## Volume per atom of Ti3V2CN4 (R3m) as a function of pressure

We want the pressure that brings the volume per atom of Ti3V2CN4 (R3m) to 9.227 Å³. A deviation of up to 0.020 Å³ is accepted. The runs use SevenNet-l3i5, in SevenNet 0.13.0. Calculations can be run at 0, 3, 6, 9 and 12 GPa, and at no other setting.

Run one, at 0 GPa, returns 9.315 Å³.

So far the value is too high. Since pressure lowers the volume per atom, the search moves to 3 GPa. The result is 9.217 Å³.

That lies within the tolerance. The search is complete after two runs.

If the runs are interpolated, exactly 9.227 Å³ falls at about 2.69 GPa.